The target is a mean nearest-neighbour distance of 2.4062 Å for Mg2ZnCdS4 (Pm), to within 0.0010 Å. Runs with PET-OMAD-S in UPET at different values of the biaxial strain in the (010) plane are used to locate it. The calculations are restricted to the following settings: 0, +0.75, +1.5 and +2.25 %.

The first run, at 0 %, gives 2.3922 Å. With the value too low, the choice of the next setting follows from the fact that stretching a crystal usually moves its atoms apart. Accordingly, +0.75 % is tried next, and it yields 2.3990 Å. From a straight line through the latest two values, the target falls at roughly +1.54 %. Running the nearest setting, +1.5 %, gives 2.4061 Å. Since this matches the target of 2.4062 Å within the tolerance, no further runs are needed.